Adjusting the strain along [11-20] under uniaxial stress to set the volume per atom of WMoSe2S2 (P3m1)

The question was at which strain along [11-20] under uniaxial stress the volume per atom of WMoSe2S2 (P3m1) would reach 17.606 Å³, within 0.010 Å³. Calculations with PET-OMAD-S+D3(BJ) in UPET were used to answer it. Calculations could be performed at -1, 0, +1 and +2 %, and at these settings alone.

Starting at 0 %, the calculation gave 17.507 Å³. So far the result had been too low. It is known that stretching a crystal usually gives it more volume. The search therefore moved to +1 %, and this gave 17.603 Å³. The result was therefore close enough to the target of 17.606 Å³, and no further runs were made.